Which of 9 crystals that contain aluminium has a maximum zone-centre phonon frequency without LO shift of 653.73 cm⁻¹, within 10.00 cm⁻¹? The maximum zone-centre phonon frequency without LO shift is calculated for one candidate at a time, with r2SCAN+D3(BJ) in the unnamed code. Below is the volume per atom of each candidate, taken from earlier calculations.

```
candidate  structure  volume per atom (Å³)
AlGa4InP6         R3                  20.9
YSc2AlN4      I4/mmm                  11.5
Al4Se3S         P3m1                  24.1
AlAgO2      P6_3/mmc                  10.9
Al4AsP3           Cm                  20.8
Ca2Al2Se5      P-3m1                  25.6
InAlN2         P-4m2                  12.7
AlInCu2O4      P-3m1                  11.6
Mg2Al2Se5      P-3m1                  23.0
```

Among crystals that contain aluminium, a larger volume per atom mostly goes with a lower maximum zone-centre phonon frequency without LO shift. Earlier results show this. We use it to pick the next candidate. Candidate one is AlAgO2. Its calculated maximum zone-centre phonon frequency without LO shift is 816.53 cm⁻¹. Too high. We move to a larger volume per atom and pick AlGa4InP6 (20.9 Å³). The result is 448.80 cm⁻¹. The value is below the target. Next is AlInCu2O4, with a smaller volume per atom of 11.6 Å³. It gives 771.34 cm⁻¹. That is too high. So a crystal with a larger volume per atom comes next: InAlN2, whose volume per atom is 12.7 Å³. It gives 655.14 cm⁻¹. The result matches 653.73 cm⁻¹ within the tolerance. The search among the crystals stops here.